## Finding the strain along [11-20] under uniaxial stress at which MoS2 (P6_3/mmc) reaches a target minimum direct gap

Here the strain along [11-20] under uniaxial stress is varied until the minimum direct gap of MoS2 (P6_3/mmc) comes to 1.66 eV, allowing 0.01 eV either way. Each run is an LDA calculation in Quantum ESPRESSO 7.5. All structures used here come from an earlier relaxation with PBE+D3(BJ). The set of settings is fixed at -1.5, -0.75, 0, +0.75 and +1.5 %, and runs outside that set are not possible.

At 0 % the result is 1.70 eV. Since the result is too high and a single run cannot tell the direction, I checked -1.5 % as well. The result there is 1.76 eV.

From a straight line through the two most recent results, the target should be at about +1.00 %. The run at +0.75 %, as close as possible to that, gives 1.66 eV. This result is close enough to 1.66 eV, and the search ends after three runs.